Aim: find the pressure at which V2MoS6 (P4_2/mnm) has a density of states near the Fermi level of 0.597 states/eV per atom, within 0.006 states/eV per atom. Calculations with r2SCAN+rVV10 in VASP 6.6.1. Structures: relaxed with r2SCAN before these calculations. The calculations can be done at 0, 5, 10 and 15 GPa and at no other settings.

First run at 0 GPa: 0.706 states/eV per atom.

The starting setting was the end of the available range, and its value was too high. The search can move in one direction only. Next: 5 GPa, giving 0.662 states/eV per atom.

Not yet far enough. Continuing in the same direction to 10 GPa gives 0.626 states/eV per atom.

A linear estimate gives about 14.0 GPa. Run at 15 GPa, nearest possible: 0.595 states/eV per atom.

The target was 0.597 states/eV per atom, and this result is within tolerance. Done.